### Crystals that contain boron: selection by electronic permittivity

The question addressed was which of 12 crystals that contain boron would have an electronic permittivity of 4.5 with a tolerance of 0.2. Calculations with LDA in VASP were performed on one candidate at a time. For each candidate, the minimum direct gap obtained in earlier calculations is listed in the table that follows.

| candidate | minimum direct gap (eV) |
|---|---|
| BSb (zinc blende) | 2.84 |
| KLi2BN2 (I4/mmm) | 3.88 |
| AlB2N3 (P6_3mc) | 4.92 |
| BN (zinc blende) | 8.81 |
| BN (wurtzite) | 8.27 |
| BAs (zinc blende) | 3.27 |
| BPO4 (P3_121) | 7.36 |
| BP (zinc blende) | 3.42 |
| AlBN2 (P-4m2) | 2.97 |
| InB3N4 (P-43m) | 3.41 |
| BP (wurtzite) | 2.73 |
| TaNbB2O8 (I-4m2) | 3.13 |

Earlier results for crystals that contain boron showed that those with a larger minimum direct gap mostly had a lower electronic permittivity, and this guided the choice of candidates. Starting with BSb, the calculation gave 10.9. The value lay above the target, so the search moved to a larger minimum direct gap. For BN (wurtzite), with 8.27 eV, the calculation gave 4.6. With this result the search was complete, as the crystal met the target.